We have 8 crystals of space group Cc that contain nitrogen and want one whose band gap is 1.02 eV, give or take 0.10 eV. The band gap is calculated with CP2K 2026.2 at the LDA level, one crystal at a time.

Before we begin, it helps to look at the volume per atom of each candidate, known from earlier calculations.

\begin{tabular}{lr}
\hline
candidate & volume per atom (Å³) \\
\hline
Si3Sn3N8 & 12.99 \\
TiGeN2O & 14.89 \\
Si5GeN8 & 10.54 \\
ScAlInN3 & 12.84 \\
Ca2MgN2 & 15.59 \\
Si3GeSn2N8 & 12.32 \\
Si3Ge3N8 & 11.13 \\
BiSbN2O & 15.54 \\
\hline
\end{tabular}

Earlier results for crystals of space group Cc that contain nitrogen show that those with a larger volume per atom mostly have a smaller band gap. We use this to guide our choice. We start with Si3Sn3N8, whose band gap comes out as 1.87 eV. The result is above the target, so the next candidate should have a larger volume per atom. We choose TiGeN2O, with 14.89 Å³, and get 2.56 eV. With TiGeN2O, we have moved away from the target despite the rule of thumb. The volume per atom alone does not decide the result, and we carry on searching. Since the value is too high, we look for a larger volume per atom. Ca2MgN2 has 15.59 Å³, and its result is 0.98 eV. That falls within the tolerance, so the search among the crystals is complete.